Selecting from crystals that contain zinc by density

This search covers 9 crystals that contain zinc and targets a density of 5.9 g/cm³ within 0.1 g/cm³. The density is calculated for each candidate in turn, with PBEsol in VASP 6.6.1. Each candidate's mean atomic mass is already available, as shown below.

```
candidate    structure  mean atomic mass (u)
ZnCd3TeSe3        Amm2                    96
ZnAl             Fd-3m                    46
ZnGa2S4           Ama2                    48
Sc2ZnS4         spinel                    41
ZnCd3Te2Se2       P3m1                   102
Zn2Pb6Se5S3         Pm                   117
Mg4ZnO5           C2/m                    24
GdZnSi           P-6m2                    84
Zn2CdHgS4           Cm                    72
```

Since earlier results for crystals that contain zinc mostly pair a higher mean atomic mass with a higher density, we choose candidates accordingly. The first candidate is ZnGa2S4, with a density of 3.9 g/cm³. The value is too low, and ZnCd3Te2Se2, having a higher mean atomic mass of 102 u, is therefore examined. It gives 5.7 g/cm³. A straight line through the last two results puts the target at a mean atomic mass of about 108 u. The closest remaining candidate is Zn2Pb6Se5S3 (117 u), which gives 7.3 g/cm³. No crystal matching the target of 5.9 g/cm³ was found. Following the search rule, the results point to a mean atomic mass between 102 u and 117 u, yet no untried candidate lies in that interval. The closest result was for ZnCd3Te2Se2, at 5.7 g/cm³.